# Tuning the film height of Bi3SbTe6 (single layer) by biaxial strain in its plane

Runs with PBEsol in GPAW are used to pin down the biaxial strain in its plane at which the film height of Bi3SbTe6 (single layer) equals 7.673 Å, to within 0.020 Å. Runs can only be done at -2.4, -1.2, 0, +1.2 and +2.4 %. Nothing in between is available.

The first run, at 0 %, gives 7.483 Å. The result falls short of the target, but one run alone says nothing about the direction, so -1.2 % is tried next and gives 7.580 Å. Drawing a straight line through the last two points puts the target near -2.4 %. We run the nearest available setting, -2.4 %, and get 7.677 Å. That is near enough to 7.673 Å. Search finished after three runs.